# Matching a net spin moment per atom within crystals that contain iron

The goal is to find, among 16 crystals that contain iron, one with a net spin moment per atom of 1.610 μB ± 0.070 μB. Each candidate is calculated with vdW-DF-cx in SIESTA. All calculations start from structures relaxed with PBE.

Previous calculations provide the density of states near the Fermi level of every candidate, as listed below.

| candidate | DOS within 0.2 eV of the Fermi level (states/eV per atom) |
|---|---|
| La2VFeO6 (P4/mmm) | 0.423 |
| CrFe3O6 (R3) | 0.629 |
| FeNi (WC type) | 0.880 |
| Ba2TaFeO6 (P4/mmm) | 0.234 |
| Fe3Ni2 (Immm) | 0.867 |
| FeCo4 (Immm) | 1.016 |
| Fe3Co2Ni (P-3m1) | 1.245 |
| FeCu (I4_1/amd) | 0.896 |
| YFe2B2 (I4/mmm) | 0.774 |
| MnFe4Ni3Pt2 (Pm) | 0.728 |
| BaFeSbF (P4/nmm) | 0.828 |
| Fe3Ni4Hg (Pmmm) | 0.811 |
| Fe3Pt (Cu3Au type) | 1.075 |
| Cr3Fe3Sn2 (P-6m2) | 0.720 |
| TiFe3O6 (R3) | 0.614 |
| FeNi3 (Cu3Au type) | 0.748 |

Previous results for crystals that contain iron show density of states near the Fermi level and net spin moment per atom rising together in most cases, with a higher density of states near the Fermi level usually paired with a larger net spin moment per atom. This guides the selection. First, Fe3Ni4Hg is calculated, giving a net spin moment per atom of 1.295 μB. The value falls short. FeNi, with a higher density of states near the Fermi level of 0.880 states/eV per atom, is tried next and gives 1.573 μB. This crystal meets the target of 1.610 μB within tolerance, so the search stops.